Calculations at the mBJ level in VASP are used here to find, one by one, which of 11 crystals of space group Cm has an effective hole mass of 1.11 mₑ, within 0.06 mₑ. All structures come from an earlier relaxation with r2SCAN.

From earlier calculations, minimum direct gap is already known for each candidate:

```
candidate	minimum direct gap (eV)
Sc2AlGaSe6	1.1
MgZnO2	3.9
NaLiY2S4	2.7
MgPb4Se2S3	1.7
NaLiY2Te4	1.5
Zn2Pb3Se2S3	2.0
ZrHfN2O	2.8
NaLiY2Se4	2.1
NbVO5	2.7
Ga3In4Sb4As3	0.4
Zn6Al3GaO12	3.1
```

The choice of candidates draws on earlier results for crystals of space group Cm, in which those with a larger minimum direct gap mostly show a larger effective hole mass.

Starting with Zn6Al3GaO12, the calculation gives 1.81 mₑ. Since the result is above the target, NaLiY2Se4 is chosen next for its smaller minimum direct gap of 2.1 eV. Its result is 0.56 mₑ. Since the result is too low, ZrHfN2O is chosen next for its larger minimum direct gap of 2.8 eV, and it gives 1.09 mₑ. That matches 1.11 mₑ closely enough, so the search stops after three runs.